Searching films that contain antimony for a target work function

I searched 10 films that contain antimony for a work function of 3.639 eV, allowing 0.050 eV either way, calculating one candidate at a time with PBEsol in the unnamed plane-wave code.

From earlier calculations I already have the mean nearest-neighbour distance of every candidate. They are listed here:

| candidate | crystal structure | film | mean nearest-neighbour distance (Å) |
|---|---|---|---|
| Sb4Te3Se3(010) | C2/m | 6.2 Å | 2.743 |
| Pt2Bi3Sb(0001) | R-3 | 11.9 Å | 2.734 |
| SrCaSb(100) | I4/mmm | 12.1 Å | 3.251 |
| Ge2Sn3Sb5(100) | – | 15 Å, Ge at the surface | 2.921 |
| InBSbN(11-20) | R3m | 9.0 Å | 1.836 |
| InNi2AuPd2Sb2(100) | – | 7 Å, Au at the surface | 2.501 |
| Cu3SbSe4(100) | I-42m | 5.6 Å | 2.390 |
| InNiPdSb(100) | Pmn2_1 | 5.5 Å | 2.530 |
| AlSb(110) | zinc blende | 6.5 Å | 2.661 |
| InAu3Sb2(110) | I4/mmm | 11.2 Å | 2.755 |

I chose candidates using a trend from earlier results for films that contain antimony. Within this group, a larger mean nearest-neighbour distance is mostly accompanied by a smaller work function. The search began with InAu3Sb2(110), which gave a work function of 4.604 eV. The value lies above the target, so I went on to SrCaSb(100), whose mean nearest-neighbour distance is larger (3.251 Å). It gave 2.890 eV. A linear estimate from the last two results points to a mean nearest-neighbour distance of about 3.034 Å. Among those left, Ge2Sn3Sb5(100) with 2.921 Å comes closest, and its result was 4.468 eV. The search ended with no crystal found. From the rule I followed and the values collected so far, I expected the mean nearest-neighbour distance of the wanted crystal to fall between 2.921 Å and 3.251 Å. No candidate left untried has a mean nearest-neighbour distance in that interval. Of the crystals I did compute, SrCaSb(100) came closest, with 2.890 eV.